Among 8 crystals that contain hafnium, one with a Young's modulus of 89.2 GPa (tolerance 10.0 GPa) is wanted. Candidates are calculated singly with PET-OMAD-S in UPET.

Earlier calculations give the following values of volume per atom for the candidates.

| candidate | volume per atom (Å³) |
|---|---|
| Hf3CN (R3m) | 14.08 |
| Hf2Hg (I4/mmm) | 21.00 |
| Hf2Ti2C3N (R3m) | 10.92 |
| HfTi2SiC4 (P3m1) | 12.87 |
| HfVSi4 (Amm2) | 14.32 |
| Hf2Be2AlSb (P-6m2) | 16.12 |
| HfVB2 (Pmn2_1) | 10.77 |
| HfGeN2 (P4/mmm) | 11.46 |

The choice of candidate follows a trend seen in earlier results for crystals that contain hafnium: a larger volume per atom mostly comes with a lower Young's modulus. First, HfVB2 is calculated, giving a Young's modulus of 401.8 GPa. That is too high, so a crystal with a larger volume per atom comes next: Hf2Hg, with a volume per atom of 21.00 Å³. It gives 66.7 GPa. Since the value is too low, we choose Hf2Be2AlSb, whose volume per atom is smaller at 16.12 Å³. The result is 158.2 GPa. The search was aimed at 89.2 GPa and is now closed without a result. Going by the results and the rule used to pick candidates, the volume per atom should lie between 16.12 Å³ and 21.00 Å³. No untried candidate sits in that interval. The best approach came from Hf2Hg, with 66.7 GPa.